This search varies the biaxial strain in the (10-10) plane for PtTe2 (CdI2 type). The target volume per atom is 25.552 Å³, within 0.040 Å³. Each run is a calculation with PBE in the unnamed code. Runs are possible only at -1.5, -1, -0.5 and 0 %.

The first run, at -0.5 %, gives 25.833 Å³. The value so far is too high. Since stretching a crystal usually gives it more volume, the next setting is -1.5 %. It gives 25.469 Å³. The target lies between the results at -1.5 % and -0.5 %. The next run is at -1 %, between them. It gives 25.651 Å³. Settings -1.5 % and -1 % are neighbours. Their results bracket 25.552 Å³, but neither lies within the tolerance. No setting in between is available. Best result: -1.5 %, with 25.469 Å³. Estimate from a straight line: about -1.27 %.